A band gap to order: choosing from crystals that contain germanium

My aim was a crystal with a band gap of 3.9 eV, within 0.2 eV, chosen from 15 crystals that contain germanium. I calculated each candidate's band gap in turn with HSE06@PBE in GPAW 26.7.0. The structures themselves come from an earlier relaxation with PBE. Here is the mean atomic mass of each candidate, known in advance:

```
candidate   structure  mean atomic mass (u)
Zr2SiGeO8        Cmmm                  34.3
Ge5SnN8          R-3m                  42.4
Si7Ge3             Cm                  41.4
Mg2GeSnN4          Pc                  37.0
MgZnGe2O6          R3                  33.1
HfGe2N4            Pm                  54.3
SrSiGe2S5          Cm                  46.8
Si2Ge3PbN8         Pm                  42.4
Li2CdGeO4      C222_1                  32.9
SiGeO4             Cc                  27.5
Li4GeO4          Cmcm                  18.3
CdGeP2          I-42d                  61.7
Zr3GeO8          C2/m                  39.5
GeSn5O6            Cm                  63.5
GeSn3O8          P2/m                  46.4
```

For crystals that contain germanium, earlier results show a clear tendency: a higher mean atomic mass mostly comes with a smaller band gap. I let this guide the choice. I began with SrSiGe2S5 and got 1.5 eV. Falling short of the target, I turned to a crystal with a lower mean atomic mass, SiGeO4 at 27.5 u. It gives 6.2 eV. Fitting a straight line to the last two results suggests a mean atomic mass of about 36.9 u. The nearest remaining candidate, Mg2GeSnN4 with 37.0 u, gives 2.8 eV. A straight line through the last two results puts the target at a mean atomic mass of about 33.9 u. Of the remaining candidates, Zr2SiGeO8 comes nearest (34.3 u), and it gives 3.1 eV. The value is too low, so the next candidate has a lower mean atomic mass: Li2CdGeO4, at 32.9 u, giving 4.0 eV. This is the crystal I was looking for, and the search ends after five runs.